The search covers 11 crystals of space group Imma, with the aim of finding a shear modulus of 42.83 GPa (tolerance 3.00 GPa). Candidates were calculated one after another with SevenNet-l3i5 in SevenNet 0.13.0.

Values of the mean nearest-neighbour distance from earlier calculations are collected below for all candidates.

```
candidate  mean nearest-neighbour distance (Å)
VSbSe4                                    2.57
MgZnPt                                    2.68
ZnCdSnO4                                  2.06
K2Mg2SbAs                                 3.04
CsTeSeO6                                  2.06
CdAl2O4                                   1.90
MgZnNi                                    2.57
MgZnPd                                    2.69
NaSnS2                                    2.72
MgAlGaO4                                  1.96
RbTeSeO6                                  2.05
```

Within crystals of space group Imma, earlier results link a larger mean nearest-neighbour distance to a lower shear modulus in most cases. The candidates were chosen on this basis. For CsTeSeO6, the first candidate, the calculated shear modulus is 69.39 GPa. Too high. Moving to a larger mean nearest-neighbour distance, the next candidate is MgZnNi (2.57 Å), which yields 42.36 GPa. With this result within the tolerance, the search is complete. It required two runs.